### Finding the pressure that gives Ge3Sn2C3 (P3m1) a chosen density

We want to find the pressure at which Ge3Sn2C3 (P3m1) has a density of 6.687 g/cm³, give or take 0.020 g/cm³. To do so, we run calculations with rev-vdW-DF2 in VASP. The calculations can only be carried out at a fixed set of settings, namely 0, 2, 4 and 6 GPa.

A first calculation at 0 GPa yields 6.222 g/cm³. The value so far is too low. Since pressure raises the density, the next setting to try is 4 GPa, on the side this points to. It gives 6.558 g/cm³. If the result changed in a straight line, the target would lie at about 5.5 GPa. The run at 6 GPa, the nearest available setting, gives 6.691 g/cm³. The target of 6.687 g/cm³ has now been reached closely enough, and the search finishes after three runs.